## Sr2ZrHfO6 (Fm-3m): the pressure that gives a chosen volume per atom

The question here is the pressure at which the volume per atom of Sr2ZrHfO6 (Fm-3m) comes to 13.108 Å³, within 0.060 Å³. It is answered by calculations with PBEsol in VASP 6.6.1. Calculations can be done at 0, 5, 10 and 15 GPa and at no other setting.

Starting at 15 GPa, the result is 12.928 Å³.

It is known that pressure lowers the volume per atom. With the current value too low, the search continues at 10 GPa, which yields 13.222 Å³. The results for the adjacent settings 10 GPa and 15 GPa enclose 13.108 Å³, yet each lies outside the tolerance. The closest result belongs to 10 GPa and amounts to 13.222 Å³. Joining the two results by a straight line gives an estimate of about 11.9 GPa for the target.